The aim was to find which of 11 films with (110) faces that contain oxygen had an ionisation energy of 4.40 eV, within 0.10 eV. The ionisation energy was calculated with LDA in CP2K 2026.2 for one candidate at a time. The calculations used structures that had previously been relaxed with PBEsol. For each candidate, the band gap obtained in earlier calculations is listed in the table that follows.

| candidate | crystal structure | film | band gap (eV) |
|---|---|---|---|
| Sc2Si2O7(110) | C2/m | 15.2 Å | 4.0 |
| SnSiO4(110) | C222_1 | 15.3 Å | 2.5 |
| La2YCu3O6(110) | C2/m | 3.6 Å | 1.8 |
| Al2O3(110) | C2/m | 11.3 Å | 2.7 |
| MgZn2O3(110) | – | 9 Å, Mg at the surface | 0.7 |
| Si4AsN3O2(110) | – | 9 Å, As at the surface | 0.8 |
| Si2N2O(110) | – | 9 Å, N at the surface | 3.8 |
| LaSO(110) | Cmce | 5.4 Å | 1.9 |
| KTi2AlO6(110) | Amm2 | 6.4 Å | 0.5 |
| Si4SbN3O2(110) | – | 9 Å, Sb at the surface | 0.6 |
| Si4PN3O2(110) | – | 9 Å, P at the surface | 1.8 |

Earlier work on films with (110) faces that contain oxygen had shown a general tendency for a larger band gap to accompany a higher ionisation energy, and the search followed this tendency.

Al2O3(110) was calculated first, and its ionisation energy was found to be 5.71 eV.

Being too high, the result led to the choice of La2YCu3O6(110), a crystal with a smaller band gap of 1.8 eV, which yielded 4.45 eV.

At 4.45 eV, the result for La2YCu3O6(110) met the target of 4.40 eV. In total, two runs had been made.